To identify which of 8 crystals that contain indium has a bulk modulus of 44.6 GPa, within 1.0 GPa, candidates are calculated singly with PBEsol in the unnamed code.

The mean nearest-neighbour distance of each candidate is known from earlier calculations and is listed below.

```
candidate   structure  mean nearest-neighbour distance (Å)
GaIn3Sb4         Pmm2                               2.7387
Mg4Al3In         R-3m                               3.0020
Sc3Al2InN6         Cm                               2.1383
AlInAs2          Amm2                               2.7204
In3Pb            Cmmm                               3.2676
Al3InSbAs3         Cm                               2.5000
In2SeS         P4/nmm                               2.7757
CuInS2          I-42d                               2.3325
```

As a guide, earlier data on crystals that contain indium show that the bulk modulus is mostly lower for those whose mean nearest-neighbour distance is larger.

1. For Sc3Al2InN6, the first candidate, the bulk modulus comes out as 216.4 GPa.
2. Too high. Moving to a larger mean nearest-neighbour distance, the next candidate is In3Pb (3.2676 Å), with a result of 45.1 GPa.

This lies inside the tolerance, which identifies this crystal as the one sought.